## Mo (bcc): strain along [110] under uniaxial stress required for a target product of resistivity and mean free path

Runs with r2SCAN in the unnamed code are used to locate the strain along [110] under uniaxial stress at which the product of resistivity and mean free path of Mo (bcc) equals 6.289 ×10⁻¹⁶ Ω m², within 0.008 ×10⁻¹⁶ Ω m². The calculations can be done at -1, -0.5, 0, +0.5 and +1 % and at no other settings.

Run 1, at −0.5 %, gives 6.207 ×10⁻¹⁶ Ω m². Below target. To find the direction, a second run at −1 %: 6.180 ×10⁻¹⁶ Ω m². From a linear estimate through the last two points, the target lies at about +1.02 %. The nearest setting available is +1 %, which gives 6.337 ×10⁻¹⁶ Ω m². Straight-line estimate: +0.39 %. Next run at the nearest available setting, +0.5 %. Result 6.291 ×10⁻¹⁶ Ω m². The target was 6.289 ×10⁻¹⁶ Ω m², and this result is within tolerance. Done.